**Finding the pressure that gives CdCu2SnO4 (P-3m1) a chosen lattice parameter a**

The task is to find the pressure at which CdCu2SnO4 (P-3m1) has a lattice parameter a of 3.255 Å. A result within 0.002 Å counts. We use PBE+D3(BJ) in GPAW. The answer must come from the settings we can actually run. Those are 0, 1, 2 and 3 GPa, and only those.

We begin with a run at 0 GPa. It returns 3.277 Å. So far the value is too high. Since pressure usually shortens the lattice parameters, the search moves to 1 GPa. That run gives 3.265 Å. A linear estimate gives about 1.8 GPa. We pick 2 GPa, the closest available setting. The run gives 3.254 Å. This is close enough to the target of 3.255 Å. We stop here.

All runs are collected in the following table. They appear in the order in which they were done.

| pressure (GPa) | a (Å) |
|---|---|
| 0 | 3.277 |
| 1 | 3.265 |
| 2 | 3.254 |